At which pressure does the minimum direct gap of NaZnCO3F (P-6m2) come to 2.38 eV, within 0.02 eV? The question is addressed by calculations with PBE, carried out in SIESTA 5.4.2. Calculations are available only at 0, 2, 4 and 6 GPa, so the question can be answered only for these settings.

The search begins at 0 GPa, where the result is 2.02 eV. Because the opening run at the extreme end of the range already produced a value below the target, the search could move in one direction only. At 4 GPa the result was 2.28 eV. A linear estimate based on the last two results gives about 5.5 GPa. At 6 GPa, the nearest available setting, the value is 2.38 eV. In total three runs were needed, as this result falls within the tolerance.